Finding a crystal of the right shear modulus among crystals that contain vanadium

Among 11 crystals that contain vanadium, we look for one whose shear modulus is 173.8 GPa, allowing 8.0 GPa. Each candidate's shear modulus is calculated in turn using PET-OMat-S in UPET 0.3.1. We begin from the formation energies obtained in earlier calculations, shown for each candidate in the table that follows.

```
candidate	formation energy (eV/atom)
HfVSi (half-Heusler)	0.3831
SrVAs2 (I4/mmm)	-0.6819
NbVN2 (Imm2)	-1.1360
Ti2VCN2 (I4mm)	-1.2571
VCu8 (I4/mmm)	0.0966
TaVC2 (R-3m)	-0.5236
TiVMnCu (P4mm)	-0.1219
VW3Si8 (C2/m)	-0.3639
V3In3N8 (P-6)	-0.2289
Hf2VN3 (I4/mmm)	-1.5505
VWN2 (P6_3/mmc)	-0.7600
```

Within crystals that contain vanadium, those with a higher formation energy have in earlier results mostly shown a lower shear modulus, so the formation energy serves as a guide when choosing among the candidates.

1. The first candidate is VCu8, whose shear modulus comes out at 43.1 GPa.
2. As this falls short, the next choice is VWN2, whose formation energy of -0.7600 eV/atom is lower, and its result is 252.0 GPa.
3. Drawing a straight line through the last two results, we expect the target near a formation energy of -0.4393 eV/atom. The closest remaining candidate is VW3Si8 (-0.3639 eV/atom), which yields 154.0 GPa.
4. Taking the last two results as points on a straight line places the target at a formation energy near -0.4439 eV/atom. With -0.5236 eV/atom, TaVC2 is the nearest remaining candidate. It gives 181.5 GPa.

This crystal satisfies the target of 173.8 GPa, which ends the search.